Among 10 crystals that contain niobium, which one reaches a volume per atom of 10.3 Å³, to within 0.2 Å³? Candidates are calculated one by one with r2SCAN in GPAW 26.7.0.

Here is the mean atomic mass of each candidate, known beforehand.

```
candidate        mean atomic mass (u)
Nb3WO8 (Cmmm)                   49.21
NbMoN2 (P-3m1)                  54.22
TiNbGe2 (Cmmm)                  71.51
TaNb2WP4 (Amm2)                 84.31
TiNbAlC (P-6m2)                 44.94
Nb6CN2 (P-31m)                  66.38
Nb2MoB6 (R-3m)                  38.51
NbVC2 (Imma)                    41.97
Ta2NbN3 (P-6)                   82.80
Ta2NbVC4 (Pmm2)                 69.22
```

For crystals that contain niobium, earlier results suggest that a higher mean atomic mass mostly goes with a larger volume per atom, and the choice of candidates follows this.

Nb2MoB6 is calculated first and gives 9.1 Å³. The result is below the target. I turn to a crystal with a higher mean atomic mass, TiNbAlC (44.94 u), which gives 14.2 Å³. A straight line through the last two results puts the target at a mean atomic mass of about 40.02 u. Of those left, NbVC2 comes nearest (41.97 u). It gives 10.2 Å³. The search is complete after three runs, since this crystal is the one that was looked for.